## Adjusting pressure to reach a set volume per atom for IrSn2 (fluorite)

Aim: find the pressure at which IrSn2 (fluorite) has a volume per atom of 21.991 Å³, within 0.030 Å³. Calculations with PET-OMat-S in UPET 0.3.1. Runs can be set up at 0, 1, 2 and 3 GPa. Intermediate settings are not possible.

First run at 0 GPa: 22.176 Å³. With the value too high, 1 GPa is taken next, since pressure lowers the volume per atom. Obtained: 21.973 Å³. The target was 21.991 Å³, and this result is within tolerance. Done. Exactly 21.991 Å³ would lie at about 0.91 GPa, interpolated from the runs.